Goal: an effective electron mass of 0.17 mₑ, within 0.01 mₑ. Candidates: 13 crystals that contain tin. Method: PBE in the unnamed code, one candidate per run. Earlier calculations give the minimum direct gap of each candidate:

| candidate | minimum direct gap (eV) |
|---|---|
| ZrSn2N4 (Pm) | 0.73 |
| Zn2SnO4 (spinel) | 0.43 |
| BaCaSn2O6 (P4/mmm) | 1.00 |
| Mg3ZrSn2O9 (P-3m1) | 1.59 |
| ZrSnPb2O6 (P4/mmm) | 2.38 |
| GeSnC6 (P-42m) | 0.92 |
| ZnSnP2 (I-42d) | 0.68 |
| SiGe2SnO8 (P2/m) | 1.44 |
| Mg2SiSnO6 (R3) | 3.51 |
| Si3SnO8 (Pmm2) | 3.09 |
| HfZn2SnO6 (R3) | 2.51 |
| Hf2Sn3O10 (Cmmm) | 2.20 |
| CdSn2O3 (C2/m) | 1.66 |

Earlier results for crystals that contain tin show that a larger minimum direct gap mostly goes with a larger effective electron mass. This guides the choice.

We calculate Mg3ZrSn2O9 first. It gives 0.31 mₑ. This is too high. So the next crystal should have a smaller minimum direct gap. We take ZnSnP2, with minimum direct gap 0.68 eV. It gives 0.06 mₑ. A straight line through the last two results puts the target at a minimum direct gap of about 1.08 eV. Of the remaining candidates, BaCaSn2O6 comes nearest (1.00 eV). It gives 0.17 mₑ. That matches the target. The search stops here.